Finding the thickness of a film with (001) faces that gives CoSi (P2_13) a chosen work function

At which thickness of a film with (001) faces does the work function of CoSi (P2_13) reach 4.637 eV, within 0.006 eV? Calculations with PBEsol in GPAW answer this. Calculations can be run only at the settings 4.4, 6.6, 8.8 and 11 Å, so the answer has to be taken from among these values.

A first run is made at 11 Å. It gives 4.582 eV. A result below the target from the first run, made at an extreme setting, leaves only one side of the range to explore. The search therefore moves to 8.8 Å, where the value is 4.583 eV. Moving on in the same direction, the next run at 6.6 Å gives 4.637 eV. The target, 4.637 eV, is reached within the tolerance, so the search ends.